# On the biaxial strain in the (001) plane required for a given density of CoNiSi4 (C2/m)

The question considered here is which biaxial strain in the (001) plane gives CoNiSi4 (C2/m) a density of 4.942 g/cm³, to within 0.004 g/cm³. It is answered with SevenNet-l3i5 calculations carried out in SevenNet. The set of settings at which calculations were possible is limited to -1.5, -0.75, 0, +0.75 and +1.5 %.

At 0 %, the initial run yields 4.907 g/cm³. The search has so far produced a value that is too low. As stretching a crystal usually lowers its density, the next run is made at −0.75 %, which returns 4.927 g/cm³. A straight line through the last two results reaches the target at about −1.31 %. The nearest available setting is −1.5 %, which gives 4.944 g/cm³. This lies within the tolerance around the target of 4.942 g/cm³, and the search ends after three runs.

For reference, the table below lists every run discussed so far, arranged in the order of execution.

| strain (%) | density (g/cm³) |
|---|---|
| 0 | 4.907 |
| −0.75 | 4.927 |
| −1.5 | 4.944 |